The aim is to find which of 11 crystals that contain gallium has an effective electron mass of 0.181 mₑ, within 0.040 mₑ. The effective electron mass is calculated with PBE in CP2K, one candidate at a time. Before these calculations, the structures had been relaxed with PBEsol.

The following table summarizes the minimum direct gap of the candidates, as obtained in earlier calculations.

```
candidate,structure,minimum direct gap (eV)
ScGaB2N4,P-42m,2.6
YScGaN3,Imm2,1.6
Ga4In3P7,R3m,0.8
Ga5As2P3,R3m,1.0
AlGa2InO6,P-3m1,2.3
GaCl2,Pnna,3.5
YGa5N6,Cm,1.8
Al2Ga3InAs4P2,P1,1.0
AlGaInN3,Imm2,1.2
ScGa2Cu3O6,C2/m,1.4
GaCuSeS,Cc,0.5
```

Earlier results for crystals that contain gallium show that those with a larger minimum direct gap mostly have a larger effective electron mass. This guides the choice of candidates. The calculation for Ga4In3P7, the first candidate, gives 0.096 mₑ. This is too low, so the next candidate should have a larger minimum direct gap: Ga5As2P3, with 1.0 eV. It gives 0.094 mₑ. Here the rule of thumb fails: Ga5As2P3 moves the result away from the target. The minimum direct gap alone cannot predict the outcome, so the search proceeds. Since the result is below the target, a crystal with a larger minimum direct gap is chosen next. This is AlGaInN3, whose minimum direct gap is 1.2 eV, and its result is 0.155 mₑ. This crystal meets the target of 0.181 mₑ within the tolerance, and the search ends after three runs.